For Ba2CuI2Cl4 (I4/mmm), the question was at which pressure its maximum atomic spin moment would equal 0.143 μB, within 0.007 μB. It was answered with PBE calculations run in the unnamed code. The settings open to the runs were limited to 0, 1, 2, 3 and 4 GPa.

At 0 GPa, the first result was 0.247 μB. Because the first run had already used an extreme setting and its value was too high, the search could only move in one direction. The next run used 1 GPa, which gave 0.211 μB.

The straight line through the two latest points met the target at about 2.9 GPa. At 3 GPa, the nearest available setting, the result was 0.140 μB. That value was close enough to 0.143 μB, and the search stopped there, having taken three runs.